# Candidate selection for a required gap between filled and empty levels among sulfur-doped crystals

We require a crystal, from 9 sulfur-doped crystals, whose gap between filled and empty levels is 0.9 eV (tolerance 0.1 eV). Each candidate is calculated in turn with the unnamed plane-wave code at the PBEsol level. For each candidate, the distance to the site's neighbours from previous calculations is tabulated below.

| candidate | crystal structure | defect | mean distance to neighbours (Å) |
|---|---|---|---|
| BaAl2O4 | P6_322 | S-doped, cell of 42 atoms | 2.24 |
| Al7GaP8 | Pm | S-doped, cell of 32 atoms | 2.42 |
| Ga7SbAs3P3 | Imm2 | S-doped, cell of 28 atoms | 2.45 |
| Y3BiO3 | C2/m | S-doped, cell of 28 atoms | 2.66 |
| Li7TaO6 | R3 | S-doped, cell of 56 atoms | 2.29 |
| NbGaO4 | C2/m | S-doped, cell of 36 atoms | 2.26 |
| BaGeB2O6 | R-3 | S-doped, cell of 40 atoms | 1.82 |
| HgSe | zinc blende | S-doped, cell of 54 atoms | 2.56 |
| MgCu2SiSe4 | Pmn2_1 | S-doped, cell of 32 atoms | 2.29 |

Earlier results for sulfur-doped crystals show that those with a larger distance to the site's neighbours mostly have a smaller gap between filled and empty levels. This guides the choice of candidates.

The first candidate is S-doped Y3BiO3, with a gap between filled and empty levels of 0.2 eV. This is below the target, so a crystal with a smaller distance to the site's neighbours was chosen next: S-doped HgSe, whose distance to the site's neighbours is 2.56 Å. It gives 0.0 eV. S-doped HgSe departs from the rule of thumb, its result lying further from the target, so the distance to the site's neighbours alone is an imperfect guide. Next comes S-doped Al7GaP8, chosen for its smaller distance to the site's neighbours of 2.42 Å because the last result was too low, and it yields 0.0 eV. The value falls short of the target. We therefore moved to S-doped MgCu2SiSe4, whose distance to the site's neighbours is smaller at 2.29 Å, and obtained 0.9 eV. This crystal fits the target, and the search stops here.